Search over strain along [110] under uniaxial stress for ZnSe (zinc blende): the uniaxial stress should come to −1.0 GPa within 0.2 GPa. Calculations: PBEsol, VASP. Runs are limited to -2.4, -1.2, +1.2 and +2.4 %.

Initial setting +1.2 % gives 0.9 GPa. The value so far is too high. Since more stretching needs more tensile stress, the next setting is −2.4 %, which gives −2.0 GPa. From a linear estimate, the target lies at about −1.2 %. Running the nearest setting, −1.2 %: −1.0 GPa. This meets the target within the tolerance, and no further runs are needed.